# Value of the biaxial strain in the (001) plane for a chosen volume per atom in Ti5S8 (C2/m)

At which biaxial strain in the (001) plane does the volume per atom of Ti5S8 (C2/m) reach 18.562 Å³, within 0.050 Å³? PBE calculations in CP2K answer this. Calculations are available only at the following settings: -1.2, 0, +1.2 and +2.4 %.

The run at 0 % comes first and gives 18.253 Å³. The value so far is too low. Since stretching a crystal usually gives it more volume, the next run uses +1.2 %, which gives 18.587 Å³. With this value inside the tolerance, the search is complete after two runs. Between the runs, an interpolated value of exactly 18.562 Å³ lies at about +1.11 %.